Using PET-OMat-S in UPET 0.3.1, we calculate the minimum optical phonon frequency of one candidate at a time, looking among 12 crystals of space group R3m for one that gives 80.62 cm⁻¹ within 2.00 cm⁻¹.

Here is the bulk modulus for each candidate, as found in earlier calculations.

| candidate | bulk modulus (GPa) |
|---|---|
| Li2Zn2AsP | 59 |
| Mg2Zn3SeS4 | 59 |
| TiCoNi3Si10 | 138 |
| Ni2PdPt | 198 |
| Si4Pb | 62 |
| MgHg3SeS3 | 48 |
| ZrHf6C4N3 | 238 |
| TaSi7C8 | 204 |
| HfTi3WC5 | 266 |
| Nb4CrCN4 | 240 |
| ZnCdSe2 | 48 |
| Zn3Cd2TeS4 | 53 |

For crystals of space group R3m, earlier results suggest that a higher bulk modulus usually goes with a higher minimum optical phonon frequency. This helps us decide which candidate to try. Starting with Zn3Cd2TeS4, we get a minimum optical phonon frequency of 27.03 cm⁻¹. To bring the value up toward the target, we try HfTi3WC5, with a higher bulk modulus of 266 GPa. The result is 81.91 cm⁻¹. This crystal matches the target closely enough, and the search is complete.